Biaxial strain in the (0001) plane needed to reach a target band gap in GaIn3Se2S2 (R3m)

Using LDA in SIESTA, we determine at which biaxial strain in the (0001) plane the band gap of GaIn3Se2S2 (R3m) comes to 0.531 eV, within 0.010 eV. All structures were first relaxed with PBE+D3(BJ). Only then were the listed properties calculated, with a different method. Keep in mind that runs exist only for -1.5, -1, -0.5 and 0 %, so the answer must be one of these settings.

A first calculation at -1.5 % yields 0.720 eV. The search began at one boundary of the settings, where the value proved too high. Moving to the only side left, it tries -0.5 % and finds 0.528 eV. The value is within the tolerance, which completes the search after two runs.